**Locating a prescribed defect formation energy among oxygen interstitials**

Question: which of the 13 oxygen interstitials has a defect formation energy of 3.176 eV, within 0.200 eV? The defect formation energy is calculated with PBEsol in Quantum ESPRESSO, one candidate at a time. The table lists the maximum shift of a host atom of each candidate as obtained in earlier calculations.

| candidate | crystal structure | defect | max. shift of a host atom (Å) |
|---|---|---|---|
| RuO2 | rutile | O interstitial, cell of 25 atoms | 0.68 |
| Si | diamond | O interstitial, cell of 33 atoms | 0.40 |
| Ba2HfTiO6 | Amm2 | O interstitial, cell of 31 atoms | 0.74 |
| HfSi2 | Cmcm | O interstitial, cell of 31 atoms | 0.31 |
| Si3Ge3N8 | P-6 | O interstitial, cell of 29 atoms | 0.16 |
| Al2GaInO6 | R3 | O interstitial, cell of 41 atoms | 0.77 |
| NiO | R-3m | O interstitial, cell of 29 atoms | 0.71 |
| Zr3ZnCu2 | Fd-3m | O interstitial, cell of 25 atoms | 0.04 |
| W3Mo2N5 | P-6m2 | O interstitial, cell of 41 atoms | 0.32 |
| AlGaAsP | Pmm2 | O interstitial, cell of 33 atoms | 0.42 |
| KI | rock salt | O interstitial, cell of 33 atoms | 0.69 |
| NbBO4 | I4_1/amd | O interstitial, cell of 37 atoms | 0.84 |
| K2TaNbO6 | Amm2 | O interstitial, cell of 31 atoms | 0.70 |

In earlier results for oxygen interstitials, the defect formation energy is mostly higher where the maximum shift of a host atom is larger. This is used to select among the candidates.

1. First, the O interstitial in AlGaAsP. Result: -2.026 eV.
2. Below the target, so the choice moves to a larger maximum shift of a host atom. The O interstitial in NbBO4 (0.84 Å) gives 3.091 eV.

The target is 3.176 eV, and this crystal meets it. Total: two runs.